Among 10 crystals of space group P2 that contain germanium, the search is for a crystal with a formation energy of -0.4004 eV/atom, allowing 0.0900 eV/atom. Each candidate's formation energy is computed in turn with r2SCAN in VASP 6.6.1.

Previous calculations have established the mean nearest-neighbour distance of all the candidates, which are summarised in the table below.

```
candidate,mean nearest-neighbour distance (Å)
HfTiSi2Ge2,2.597
HfSi2GeO8,1.812
WSiGeO6,1.689
ZrSiGeO6,1.693
ZrHfTi2Si4Ge4,2.601
Ge3SnO8,1.887
HfSiGeO6,1.689
GeSn3Pb4,2.806
TiSiGeO6,1.676
NbSiGeO6,1.687
```

Previous results for crystals of space group P2 that contain germanium reveal that the mean nearest-neighbour distance and the formation energy tend to rise together, those with a larger mean nearest-neighbour distance mostly having a higher formation energy. This helps to narrow the search. Beginning with TiSiGeO6, the formation energy is found to be -2.6602 eV/atom. With the value below the target, HfTiSi2Ge2 is chosen for its larger mean nearest-neighbour distance of 2.597 Å. Its result is -0.4275 eV/atom. This is the crystal the search was meant to find, and it took two runs to reach it.